**Finding a crystal with a target minimum direct gap among crystals of space group P3m1 that contain germanium**

The question is which of 12 crystals of space group P3m1 that contain germanium has a minimum direct gap of 0.60 eV, within 0.06 eV. The minimum direct gap is calculated for one candidate at a time with PBE in SIESTA 5.4.2.

The mean nearest-neighbour distance values below come from earlier calculations, one for each candidate.

```
candidate  mean nearest-neighbour distance (Å)
Si3Ge                                     2.40
Mg4SiGeO8                                 1.84
MgZnGe2O4                                 2.06
Si5Ge3                                    2.41
MgZnGeO3                                  2.04
SrGaGeH                                   2.15
Zn2GeO3                                   2.03
Si2Ge                                     2.40
SiGeSn4O8                                 1.97
ZrSi3Ge4                                  2.47
SiGe                                      2.43
Zn4SiGeO8                                 1.84
```

To choose the next candidate, it helps that for crystals of space group P3m1 that contain germanium a larger mean nearest-neighbour distance has mostly gone with a smaller minimum direct gap in earlier results.

The first candidate is Si5Ge3, with a minimum direct gap of 0.49 eV. This is too low. Going to a smaller mean nearest-neighbour distance leads to Si3Ge, at 2.40 Å, which gives 0.62 eV. So this is the one, and the search ends after two runs.